## The biaxial strain in the (0001) plane that gives BaTiO3 (R3m) a chosen minimum direct gap

The target is a minimum direct gap of 4.933 eV for BaTiO3 (R3m), with a tolerance of 0.040 eV. The setting varied is the biaxial strain in the (0001) plane. Each run uses PBEsol0 in VASP 6.6.1. Before these calculations, all structures had been relaxed with PBEsol. Runs were possible only at the settings 0, +1.5, +3 and +4.5 %.

At +3 %, the calculation yields 5.141 eV.
This is too high. One run does not show which direction to go, so a second run is made at +1.5 %. It gives 5.011 eV.
A straight line through the last two runs reaches the target at about +0.6 %. The nearest available setting is 0 %. It gives 4.831 eV.
The settings 0 % and +1.5 % are neighbours, and their results bracket the target of 4.933 eV. Both results miss the tolerance. The closest result, 5.011 eV, comes from +1.5 %. Interpolating linearly between the two gives an estimate of about +0.8 %.